We search 12 crystals of four elements for a minimum optical phonon frequency of 93.5 cm⁻¹, within 3.0 cm⁻¹, calculating one candidate at a time with PET-OMat-S in UPET.

Earlier calculations give the bulk modulus of each candidate:

| candidate | bulk modulus (GPa) |
|---|---|
| NbAlSe2O2 (Cmmm) | 133.8 |
| Ti2VMn4W (R-3m) | 208.2 |
| Mn2CoRhGe2 (P-6m2) | 135.0 |
| Zn3Hg5Se7S (R3m) | 46.6 |
| Mn2NiAgSb2 (R3m) | 83.7 |
| NiRuSiGe (P2_1/m) | 163.3 |
| DyCo2GeSn (I4mm) | 107.8 |
| YScGa2N4 (P2/m) | 176.1 |
| ZnCoSiO4 (Imma) | 166.8 |
| YNbSN2 (P-6m2) | 151.8 |
| Ti3Ta3C4N2 (P4mm) | 284.1 |
| ScAl2In2N5 (R3m) | 144.4 |

Earlier results for crystals of four elements show that those with a higher bulk modulus mostly have a higher minimum optical phonon frequency. We use this to guide the choice.

We start with YNbSN2, whose minimum optical phonon frequency comes out at 61.3 cm⁻¹.

We need a higher value, so we choose Ti2VMn4W, with a higher bulk modulus of 208.2 GPa. Its result is 159.3 cm⁻¹.

Linear estimate: a bulk modulus of about 170.3 GPa. Among the remaining crystals, ZnCoSiO4 (166.8 GPa) comes nearest, and its result is 94.8 cm⁻¹.

With this crystal the search is complete after three runs, since it is the one we are looking for.